Finding the biaxial strain in the (0001) plane that gives ZnS (P6_3mc) a target minimum direct gap

Runs with PBEsol+D3(BJ) in SIESTA 5.4.2 are used to find the biaxial strain in the (0001) plane at which the minimum direct gap of ZnS (P6_3mc) equals 2.31 eV within 0.01 eV. The structures used here had first been relaxed with PBEsol. Calculations are available only at the following settings: -2, -1, 0, +1 and +2 %.

We start at 0 % and obtain 2.42 eV. This is too high, and one run does not show which way to go. A second run at -1 % gives 2.45 eV. The last step went the wrong way, so +1 %, on the other side, comes next. It gives 2.31 eV. Here the result meets the tolerance, and the search ends.